This search looks for the biaxial strain in the (001) plane that gives MgO (Pm-3n) a band gap of 3.162 eV, within 0.008 eV. Each run is a calculation with LAK in VASP. The atomic positions and cells come from an earlier relaxation with PBE. Runs were possible at a fixed set of values, namely -3, -2, -1 and 0 %.

The search begins at -3 %, which gives 3.095 eV. Starting at one end of the range gave a value below the target. The search can now only go in one direction. It continues with -2 %. The result there is 3.145 eV.

Right direction, not far enough. The search continues at -1 %, which yields 3.186 eV. The two neighbouring settings -2 % and -1 % enclose the target of 3.162 eV. Yet neither result lands within the tolerance. There is no setting in between to try. The best available is -2 %, at 3.145 eV. A linear estimate places the target near -1.6 %.